Objective: find the biaxial strain in the (001) plane at which the in-plane stress of ZnCu2GeSe4 (I-42m) reaches -0.72 GPa within 0.10 GPa. Each run is a PBEsol calculation in CP2K. Runs are available only at the following settings: -2, -1, +1 and +2 %.

The initial calculation at +2 % yields 1.38 GPa.

The current result is too high. It is known that more stretching needs more tensile stress. Accordingly, +1 % is chosen next. Result: 0.73 GPa.

From a linear estimate the target lies at about -1.2 %. At -1 %, the nearest available setting, the value is -0.77 GPa.

This value lies within the tolerance around the target of -0.72 GPa, so the search stops here.